This search looks for the pressure at which Si3Ge2 (Cm) reaches a mean nearest-neighbour distance of 2.358 Å, within 0.001 Å. I ran the calculations with MACE-MPA-0 in MACE 0.3.16. I can only run calculations at the following settings: 0, 1, 2 and 3 GPa.

I started at 0 GPa and obtained 2.384 Å. At this point the result is too high. I know that pressure usually brings the atoms closer together, so the next setting to try is 2 GPa. It gave 2.366 Å.

A straight line through the last two runs reaches the target at about 2.9 GPa. The nearest available setting is 3 GPa, which gave 2.358 Å. The result lies within the tolerance of the target, so no further runs are needed.